Zn3Hg2Te5 (I-4m2): adjusting biaxial strain in the (001) plane to reach a required volume per atom

The task is to find the biaxial strain in the (001) plane at which Zn3Hg2Te5 (I-4m2) has a volume per atom of 32.6 Å³, to within 0.1 Å³. Calculations with SevenNet-l3i5, run in SevenNet 0.13.0, are used for this. Calculations are available only at the following settings: -3, -1.5, 0, +1.5 and +3 %.

Starting at −3 %, the calculation gives 31.6 Å³. The value so far is too low. Since stretching a crystal usually gives it more volume, the next setting is −1.5 %, which gives 31.9 Å³.

The last two results, joined by a straight line, meet the target at about +2.0 %. At +1.5 %, the available setting closest to this, the result is 32.6 Å³. This is within the tolerance, so the search ends.